Calculations at the PBEsol level in VASP are used here to find at which biaxial strain in the (001) plane the volume per atom of TaNb3N4 (Pmm2) equals 10.365 Å³, within 0.010 Å³. The available settings are -1.5, -1, -0.5 and 0 %, and runs at settings in between are not possible.

The first run, at 0 %, gives 10.434 Å³.

So far the result is too high. It is known that stretching a crystal usually gives it more volume. Following this, the search moves to -1 % and obtains 10.292 Å³.

The linear estimate through the last two points is about -0.49 %. At -0.5 %, the nearest setting available, the result is 10.363 Å³.

That is close enough to 10.365 Å³, and the search stops after three runs.